We have 12 films that contain tungsten and want the one whose surface energy is 3.355 J/m², give or take 0.090 J/m². Using PET-OMat-S in UPET, we compute the surface energy candidate by candidate. Earlier calculations give us the mean nearest-neighbour distance of every candidate, listed below.

```
candidate       crystal structure    film  mean nearest-neighbour distance (Å)
WSbP(010)                  Cmc2_1  18.1 Å                                2.499
BaWO4(110)               I4_1/amd   5.7 Å                                1.955
WMoC(010)                P2_12_12   7.8 Å                                2.081
AlWN2(11-20)                 P3m1   7.5 Å                                1.892
Nb2WMo2(0001)                R-3m   4.6 Å                                2.552
WMo(110)                CsCl type   8.9 Å                                2.665
TaWSi3Ge(010)                Amm2   9.2 Å                                2.607
CoNiW2(110)                  Pmmm   6.5 Å                                2.573
NbW6(110)                    C2/m  13.2 Å                                2.678
TaWMoP3(11-20)               P3m1   8.1 Å                                2.437
TiWSi2Ge2(110)               F222   8.2 Å                                2.537
ThWB4(010)                   Cmmm   9.6 Å                                2.043
```

Earlier results for films that contain tungsten show that those with a larger mean nearest-neighbour distance mostly have a higher surface energy. We use this to guide the choice.

The first candidate is CoNiW2(110), and its surface energy comes out as 2.529 J/m². Below the target, so we choose NbW6(110), whose mean nearest-neighbour distance of 2.678 Å is larger, and obtain 3.348 J/m². That matches 3.355 J/m² within the tolerance, so this crystal is our answer.